The aim is to find the biaxial strain in the (110) plane at which Sc5In2N7 (I4/mmm) has a volume per atom of 12.111 Å³, within 0.030 Å³. Method: MACE-MPA-0 in MACE. Runs are possible only at the following settings: -2, -1, 0, +1 and +2 %.

The first run, at 0 %, gives 11.940 Å³. +2 % comes next, because stretching a crystal usually gives it more volume and the value so far is too low. It gives 12.270 Å³. A straight line through the two latest runs points to about +1.0 %. The run at +1 %, closest to it, gives 12.104 Å³. The result lies within the tolerance, so no further run is needed.